### Matching a prescribed minimum direct gap within crystals that contain scandium

Calculations with PBE in VASP, carried out for one candidate at a time, are used to find which of 11 crystals that contain scandium has a minimum direct gap of 1.8 eV within 0.1 eV.

The table below lists the formation energy of each candidate, taken from earlier calculations.

```
candidate              formation energy (eV/atom)
YScSi2O7 (C2/m)                           −3.2137
Sc5AlN6 (R3)                              −1.6811
ScPtSb (half-Heusler)                     −1.1641
Sc4GaB2N7 (Cm)                            −1.0489
Y2ScAlN4 (P4mm)                           −1.4570
Sc7InN8 (P2/m)                            −1.6194
LaSc2BiO6 (I-42m)                         −2.8594
Sc5Al3N8 (P3m1)                           −1.4911
Y3Sc2GaN6 (P4mm)                          −1.4088
Sc2SnPbO6 (R3)                            −2.4207
Sr2ScNbO6 (I4/m)                          −3.1518
```

For crystals that contain scandium, previous results show a smaller minimum direct gap in most cases where the formation energy is higher. This relation directs the search.

1. Sc7InN8 is taken first and gives 0.4 eV.
2. A result below the target calls for a crystal with a lower formation energy. The next candidate, Sc2SnPbO6 (−2.4207 eV/atom), gives 2.3 eV.
3. Since the result is too high, Sc5AlN6 is chosen next for its higher formation energy (−1.6811 eV/atom). Its calculation yields 1.8 eV.

With its result inside the tolerance, this crystal is the one sought, and no further candidates are examined.